## Search for the biaxial strain in the (001) plane that gives ZnS (zinc blende) a target minimum direct gap

The question is at which biaxial strain in the (001) plane the minimum direct gap of ZnS (zinc blende) reaches 2.044 eV, within 0.010 eV. Calculations with PBE in ABINIT answer it. The crystal structures had been relaxed with PBEsol before these calculations. Runs are possible only at the following settings: 0, +0.8, +1.6 and +2.4 %.

The search starts at 0 %. The result is 2.242 eV. Run 1 used the outermost setting. The value was above the target. Settings past this end do not exist. The search therefore continues inward with +0.8 %. This run gives 2.174 eV. By a straight line through the last two points, the target lies near +2.33 %. +2.4 % is the nearest setting available. It yields 2.046 eV. The target of 2.044 eV is met within the tolerance. The search stops here.